This memo covers a search through 8 sheets that contain platinum for a band gap of 0.5 eV, with a tolerance of 0.1 eV. I run PBE+D3(BJ) calculations in GPAW on one candidate at a time. The candidates and their mean nearest-neighbour distances, taken from earlier calculations, are listed below.

```
candidate                     form  mean nearest-neighbour distance (Å)
Pt3SeS5               single layer                               2.4055
Pt2TeSe2S             single layer                               2.5304
Pt3SnS8                   2 layers                               2.4125
Pt2TeSe3                  3 layers                               2.5663
Zr2PtSnS8             single layer                               2.4728
PtAsBr                    2 layers                               2.5490
PtSeS      turned 180°, Se over Pt                               2.4459
HfPtSe3S                  4 layers                               2.5152
```

Earlier results for sheets that contain platinum show that those with a larger mean nearest-neighbour distance mostly have a smaller band gap. This relation guides the choice among the candidates. Starting with HfPtSe3S, I obtain a band gap of 0.3 eV. Below the target, so next comes PtSeS, whose mean nearest-neighbour distance is smaller at 2.4459 Å. It gives 0.6 eV. That matches the target of 0.5 eV, and the search ends after two runs.